# Search among point defects in crystals that contain selenium for a target change in volume per atom

This section records a search among 14 point defects in crystals that contain selenium for one with a change in volume per atom of 1.336 %, within 0.100 %. Each candidate was calculated in turn with MACE-MPA-0+D3(BJ) in MACE.

Values of the distance to the site's neighbours from earlier calculations are available for all candidates. They are listed here.

| candidate | crystal structure | defect | mean distance to neighbours (Å) |
|---|---|---|---|
| Ga4Se3S | P3m1 | Zn-doped, −2.4% biaxial strain in the (0001) plane, cell of 32 atoms | 2.43 |
| WMo3Se5S3 | P3m1 | Cl-doped, cell of 36 atoms | 2.52 |
| Sb2TeSe2 | R3m | Pb-doped, cell of 35 atoms | 3.02 |
| ZrSe2 | CdI2 type | In-doped, cell of 27 atoms | 2.78 |
| LiGa2CuSe4 | I-4 | Sn-doped, cell of 32 atoms | 2.61 |
| Bi5SbTe5Se4 | P3m1 | 25% I | 3.22 |
| Ga6In2TeSe7 | P3m1 | 5.56% Sn | 2.72 |
| Cu2ZnSnSe4 | I-42m | Mn-doped, cell of 32 atoms | 2.49 |
| Ga2SeS | P3m1 | Cl-doped, cell of 48 atoms | 2.48 |
| Ga8Te3Se5 | P3m1 | 20% Sb | 2.65 |
| WSeS | P6_3mc | Br-doped, cell of 24 atoms | 2.59 |
| Zr2Hf2Se5S3 | P3m1 | 6.67% Cl | 2.67 |
| Zn2HgSeS2 | P3m1 | P-doped, cell of 36 atoms | 2.43 |
| Cd3SeS2 | Imm2 | As-doped, cell of 30 atoms | 2.57 |

Among point defects in crystals that contain selenium, earlier results show that those with a larger distance to the site's neighbours mostly have a larger change in volume per atom. I used this to guide the choice. I started with Cl-doped WMo3Se5S3, which gives 1.171 %. That is too low, so I turned next to a crystal with a larger distance to the site's neighbours: As-doped Cd3SeS2, whose distance to the site's neighbours is 2.57 Å. It gives 1.026 %. Against the rule of thumb, As-doped Cd3SeS2 took the result further from the target. The distance to the site's neighbours alone does not decide the outcome, and the search goes on. Since the result is too low, the next candidate has a larger distance to the site's neighbours. I chose Ga8Te3Se5 with 20% Sb (2.65 Å), which gives 1.866 %. A straight line through the last two results puts the target at a distance to the site's neighbours of about 2.60 Å. Of the remaining candidates, Sn-doped LiGa2CuSe4 comes closest (2.61 Å), and it gives 1.293 %. This is the crystal sought, with a value that matches 1.336 % within the tolerance.